The question is which biaxial strain in the (001) plane brings the volume per atom of YGa5Co (P4/mmm) to 17.64 Å³, within 0.02 Å³. Calculations with MACE-MPA-0 in MACE 0.3.16 answer it. The set of possible settings is limited to 0, +0.75, +1.5 and +2.25 %.

First setting: 0 %. Result: 17.48 Å³. So far the result is too low. Since stretching a crystal usually gives it more volume, the next setting is +0.75 %. It gave 17.65 Å³. This is within the tolerance. The search ends. An interpolation between the runs places an exact 17.64 Å³ at about +0.706 %.